The question is which of 11 crystals that contain molybdenum has a transverse speed of sound of 2.938 km/s, within 0.040 km/s. The transverse speed of sound is calculated with EAM in LAMMPS, one candidate at a time. For each candidate, the volume per atom had already been calculated. These values are as follows.

```
candidate	structure	volume per atom (Å³)
CoMo15	Pm-3m	15.464
TiTaMo	P3m1	17.109
TaW2Mo2	C2/m	16.171
W3Mo	P4/mmm	15.886
TaWMo3	Cm	16.093
Ni2Mo3	C2/m	14.309
Ta3Mo	Fm-3m	17.280
FeMo3	R-3m	14.666
AuMo2	P-3m1	16.486
NiMo2	I4/mcm	14.191
Ti3Cu7Mo3	R3m	14.088
```

Among crystals that contain molybdenum, a larger volume per atom has in earlier results mostly gone with a lower transverse speed of sound, which served as a guide in choosing the next candidate.

The first candidate is CoMo15, whose transverse speed of sound comes out as 3.405 km/s. Too high a value calls for a larger volume per atom, so AuMo2, with 16.486 Å³, follows and gives 2.455 km/s. A linear estimate from the two latest results places the target near a volume per atom of 15.966 Å³. The nearest remaining crystal is W3Mo (15.886 Å³), which yields 2.964 km/s. This crystal is therefore the one that was sought, and the search ended there.